This entry determines the strain along [0001] under uniaxial stress at which the phonon-limited resistivity at 300 K of Y2C (R-3m) reaches 53 μΩ cm, within 1 μΩ cm, using PBEsol calculations in the unnamed plane-wave code. Runs exist for -3, -1.5, 0, +1.5 and +3 % only.

Starting at 0 % yields 50 μΩ cm. This is too low. A single run does not show which way to go, so a second run is made at +3 %. It gives 42 μΩ cm. On a straight line through the previous two results the target falls at about -1.1 %. Running at -1.5 %, the nearest setting, gives 54 μΩ cm. That result meets the target of 53 μΩ cm within the tolerance, so no further runs are needed.

All runs are collected in the following table, in the order carried out.

| strain (%) | resistivity from phonons at 300 K (μΩ cm) |
|---|---|
| 0 | 50 |
| 3 | 42 |
| -1.5 | 54 |